Question: at which pressure does Sr2HfTiO6 (P4/mmm) reach a mean nearest-neighbour distance of 2.094 Å, to within 0.002 Å? The answer comes from LDA calculations run in VASP. Keep in mind that results exist only at 0, 4, 8 and 12 GPa.

The first run, at 0 GPa, gives 2.120 Å.

The value so far is too high. Since pressure usually brings the atoms closer together, the next setting to try is 4 GPa, which gives 2.106 Å.

The last two points, joined by a straight line, hit the target at about 7.4 GPa. At 8 GPa, the nearest setting on offer, the result is 2.093 Å.

It is within the tolerance, so the search is done after three runs.

Here are all the runs described above, in the order they were made.

```
pressure (GPa)  mean nearest-neighbour distance (Å)
0                                             2.120
4                                             2.106
8                                             2.093
```